I want to know at which biaxial strain in the (001) plane the density of ScNbPb2O6 (Amm2) reaches 7.216 g/cm³, within 0.020 g/cm³. I answer this with MACE-MPA-0 calculations in MACE. The available runs cover -2, -1, 0, +1 and +2 % and nothing in between.

Starting at 0 %, I obtain 7.404 g/cm³.

At this point the value was too high, and it is known that stretching a crystal usually lowers its density. Following that, I tried +1 %, which gave 7.315 g/cm³.

A straight line through the last two runs reaches the target at about +2.1 %. The nearest setting available is +2 %, which gives 7.226 g/cm³.

This result meets the target within the tolerance, and three runs were enough.

All runs described above are listed below in the order I made them.

```
strain (%)	density (g/cm³)
0	7.404
1	7.315
2	7.226
```